There are 9 crystals of two elements to choose from. The target is a bulk modulus of 85.5 GPa, with a tolerance of 7.0 GPa. The candidates are calculated one after another with PBE in VASP 6.6.1. For each candidate, the volume per atom is already known from earlier work. The table shows these values.

| candidate | volume per atom (Å³) |
|---|---|
| Li3Sb (P6_3/mmc) | 19.75 |
| TiW2 (I4/mmm) | 16.13 |
| TiAl2 (fluorite) | 19.94 |
| TiO2 (rutile) | 10.68 |
| Au2Se3 (Fdd2) | 24.47 |
| Te5Se (P2) | 33.95 |
| Ni3Rh (Cu3Au type) | 11.84 |
| GaP (NiAs type) | 17.35 |
| SnO2 (P4_2/mnm) | 12.62 |

Earlier results for crystals of two elements show a trend. Those with a larger volume per atom mostly have a lower bulk modulus. We use this to guide the choice.

The search begins with Te5Se. Its bulk modulus is 19.2 GPa. The value lies below the target. A crystal with a smaller volume per atom is therefore next. This is Au2Se3, at 24.47 Å³. The result is 34.5 GPa. The result falls short of the target. The next crystal needs a smaller volume per atom. TiAl2 fits this with 19.94 Å³. Its result is 71.2 GPa. From the last two results, a straight line points to a volume per atom near 18.17 Å³. Among those left, GaP has the closest value, 17.35 Å³. The calculation gives 85.1 GPa. The result lies within the tolerance. This crystal is the answer, found after four runs.